### Finding the strain along [001] under uniaxial stress that gives GaIn3TeSe3 (Cm) a chosen mean nearest-neighbour distance

For GaIn3TeSe3 (Cm), the aim is a mean nearest-neighbour distance of 2.6308 Å, within 0.0006 Å. The strain along [001] under uniaxial stress is varied, and each setting is calculated with PBE+D3(BJ) in GPAW 26.7.0. No settings other than -1, 0, +1 and +2 % can be run.

At 0 %, the first calculation gives 2.6233 Å. Because stretching a crystal usually moves its atoms apart, the search can respond to a value that is too low in a definite way. It continues with +2 %. That run gives 2.6307 Å. This result is within the tolerance. No further run is needed.